Out of 15 films that contain bromine, which one has an electron affinity of 4.43 eV, to within 0.10 eV? I calculated the candidates one by one with PBE in GPAW 26.7.0. The mean nearest-neighbour distance values below come from earlier calculations, one for each candidate.

\begin{tabular}{lrrr}
\hline
candidate & crystal structure & film & mean nearest-neighbour distance (Å) \\
\hline
K2BrCl(11-20) & R-3m & 4.6 Å & 3.04 \\
LiAg3Br4(010) & C2/m & 8.2 Å & 2.60 \\
NaAgBrCl(11-20) & R3m & 4.1 Å & 2.51 \\
K6BrCl5(110) & P2/m & 7.9 Å & 2.96 \\
CrCuAsBr(11-20) & R3m & 5.6 Å & 2.35 \\
K3BrCl2(11-20) & P-6m2 & 8.9 Å & 3.06 \\
RbKIBr(110) & P4/mmm & 3.5 Å & 3.54 \\
CdBiS2Br(100) & C2/m & 6.6 Å & 2.59 \\
CsLiBr2(100) & P4/nmm & 7.8 Å & 2.82 \\
TiBrCl(100) & P4/nmm & 4.6 Å & 2.57 \\
CsPbBr3(010) & Pnma & 9.3 Å & 3.00 \\
Si3Br(111) & – & 10 Å, H-capped, Br at the surface & 2.31 \\
K5Br2Cl3(100) & C2/m & 13.3 Å & 3.09 \\
SrBr2(100) & Pnma & 17.3 Å & 3.11 \\
CsGeBr3(11-20) & R3m & 12.0 Å & 2.80 \\
\hline
\end{tabular}

For films that contain bromine, earlier results show that those with a larger mean nearest-neighbour distance mostly have a smaller electron affinity. That helps decide which candidate to try next.

1. Starting with CsGeBr3(11-20), the calculated electron affinity is 3.47 eV.
2. That is too low, so the next candidate should have a smaller mean nearest-neighbour distance: TiBrCl(100), with 2.57 Å. It gives 3.23 eV.
3. Against the trend, TiBrCl(100) ends up further from the target. That means the mean nearest-neighbour distance does not account for everything. Since the result is too low, I moved to a crystal with a smaller mean nearest-neighbour distance, namely CrCuAsBr(11-20) (2.35 Å), which gives 3.66 eV.
4. That falls short, so the next candidate is Si3Br(111), with a smaller mean nearest-neighbour distance of 2.31 Å. Its result is 4.46 eV.

With this result the crystal counts as a match for 4.43 eV, and no further candidates need to be checked.